The search covers 12 elemental crystals for an elastic constant C11 of 154.3 GPa ± 20.0 GPa. Each candidate is calculated separately with PBEsol in SIESTA 5.4.2.

For each candidate, the volume per atom is available from earlier calculations. The values are as follows.

| candidate | volume per atom (Å³) |
|---|---|
| Nb (bcc) | 17.638 |
| Pt (hcp) | 15.139 |
| Mn (fcc) | 10.383 |
| Si (diamond) | 20.249 |
| Hf (fcc) | 21.517 |
| Na (hcp) | 35.822 |
| Pb (hcp) | 30.431 |
| Li (hcp) | 19.780 |
| Mo (bcc) | 15.432 |
| Si (P6_3/mmc) | 20.373 |
| Ta (bcc) | 17.648 |
| In (bcc) | 26.029 |

Earlier results for elemental crystals mostly pair a larger volume per atom with a lower elastic constant C11. The next candidate is chosen on that basis.

Candidate one, Ta, yields 295.6 GPa.

The value is too high. In, whose volume per atom is larger at 26.029 Å³, gives 41.7 GPa.

The last two results, joined by a straight line, point to a volume per atom of about 22.312 Å³. Next is Hf (21.517 Å³): 158.2 GPa.

That meets the target within the tolerance. This crystal is the one sought, and the search ends here.